## Selecting from crystals that contain palladium by formation energy

Among 14 crystals that contain palladium, the aim is a formation energy of -0.773 eV/atom within 0.040 eV/atom. Candidates are calculated one after another with PBEsol in ABINIT.

From earlier calculations, the volume per atom of every candidate is already known, as listed below.

| candidate | structure | volume per atom (Å³) |
|---|---|---|
| LiMgPdSn | F-43m | 16.6 |
| Ni3Pd | Fm-3m | 11.7 |
| AlPd7 | Fm-3m | 14.4 |
| Au2PdSn | P-6m2 | 20.3 |
| FePd | P4/mmm | 13.2 |
| FePd | R-3m | 13.3 |
| LaPd | Cmcm | 24.5 |
| AlCuAgPd | F-43m | 14.1 |
| FePd | CsCl type | 13.5 |
| PdPtSi | half-Heusler | 15.1 |
| In2Pd | antifluorite | 21.5 |
| Mg4AgPd3Sb4 | P-43m | 21.0 |
| BaPd | Cmcm | 29.2 |
| YPd2Si2 | I4/mmm | 16.6 |

Since earlier results for crystals that contain palladium show a lower formation energy mostly where the volume per atom is larger, the candidates are chosen with this in mind.

First comes In2Pd, whose formation energy comes out as -0.402 eV/atom.

With the value above the target, LaPd is tried next for its larger volume per atom of 24.5 Å³. The result is -0.765 eV/atom.

The target of -0.773 eV/atom is met within the tolerance by this crystal, and no further candidates are needed.